## Search among films that contain mercury for a given ionisation energy

The search is for a crystal among 10 films that contain mercury whose ionisation energy is 5.769 eV within 0.030 eV. Calculations with PBE in VASP 6.6.1 are done for one candidate at a time. From earlier calculations, mean nearest-neighbour distance is available for every candidate and is given in the table below.

\begin{tabular}{lrrr}
\hline
candidate & crystal structure & film & mean nearest-neighbour distance (Å) \\
\hline
Hg2PBr(11-20) & R3m & 4.3 Å & 2.494 \\
HgWTeO6(100) & P-42\_1m & 10.6 Å & 1.890 \\
ZnCdHgS3(11-20) & P3m1 & 4.1 Å & 2.383 \\
ZnHgTeS(11-20) & P3m1 & 4.3 Å & 2.407 \\
Zn2Cd2HgS5(11-20) & R3m & 8.1 Å & 2.409 \\
HgSe(110) & zinc blende & 15.5 Å & 2.670 \\
ZnHgTeSe(11-20) & R3m & 4.4 Å & 2.537 \\
Zn3HgS4(010) & Cm & 9.8 Å & 2.343 \\
Hg5Te3Se2(100) & Imm2 & 6.9 Å & 2.725 \\
Zn2BeHg2Te5(11-20) & R3m & 6.6 Å & 2.627 \\
\hline
\end{tabular}

Since earlier results for films that contain mercury show that a lower ionisation energy is mostly found together with a larger mean nearest-neighbour distance, the candidates were chosen accordingly. Zn3HgS4(010) was calculated first and gives 5.930 eV. This is too high, so a crystal with a larger mean nearest-neighbour distance is taken next: ZnHgTeS(11-20), with a mean nearest-neighbour distance of 2.407 Å. It gives 5.754 eV. With the target of 5.769 eV matched within tolerance, the search ends at this crystal after two runs.